The target is a net spin moment per atom of 1.237 μB for FeO (rock salt), with a tolerance of 0.050 μB. The setting varied is the share of Fe replaced by Ni. Each run uses PBE in SIESTA. Calculations could be carried out at 0, 25, 50, 75 and 100 % and at no other settings.

Run one is at 100 %, with a result of 0.917 μB. Since the first setting lies at one end of the range, a result that is too low leaves only one side open. The search moves to 50 %. This run gives 1.500 μB. The last two runs suggest, on a straight line, a setting of about 73 %. The closest available choice is 75 %, which gives 1.247 μB. This value meets the target of 1.237 μB within the tolerance. The search is complete.